Which of 14 crystals of four elements reaches a transverse speed of sound of 0.895 km/s within 0.100 km/s? I address this with PBEsol calculations in the unnamed plane-wave code, one candidate after another. The table gives the volume per atom of every candidate, as obtained in earlier calculations.

<table>
<tr><th>candidate</th><th>structure</th><th>volume per atom (Å³)</th></tr>
<tr><td>La2MnCdO6</td><td>R-3</td><td>12.68</td></tr>
<tr><td>Cs3LaLu2S6</td><td>C2/m</td><td>28.30</td></tr>
<tr><td>RhIrWMo</td><td>Pmmm</td><td>14.49</td></tr>
<tr><td>Rb2Au2IBr5</td><td>P1</td><td>33.50</td></tr>
<tr><td>TiAlMo2C2</td><td>P6_3/mmc</td><td>11.88</td></tr>
<tr><td>ZnAlSeN</td><td>R3m</td><td>15.46</td></tr>
<tr><td>NbAlCoCu</td><td>P4mm</td><td>13.02</td></tr>
<tr><td>ZrTiPb2O6</td><td>R3m</td><td>13.31</td></tr>
<tr><td>Hf2CoCuGe2</td><td>R3m</td><td>16.45</td></tr>
<tr><td>Al2GaSbAs2</td><td>P3m1</td><td>24.85</td></tr>
<tr><td>ZnSnAsP</td><td>I2_12_12_1</td><td>23.59</td></tr>
<tr><td>YAlInN3</td><td>P3m1</td><td>11.74</td></tr>
<tr><td>MnFeC2O6</td><td>R32</td><td>9.75</td></tr>
<tr><td>TiW2CN2</td><td>Cm</td><td>9.89</td></tr>
</table>

For crystals of four elements, earlier results indicate that the transverse speed of sound is mostly lower where the volume per atom is larger. This guides my choice. Al2GaSbAs2 is calculated first and gives 2.811 km/s. Since the value is too high, the next candidate should have a larger volume per atom. I take Rb2Au2IBr5 (33.50 Å³), which yields 0.956 km/s. This crystal is the one sought, as its value is close enough to 0.895 km/s to meet the tolerance.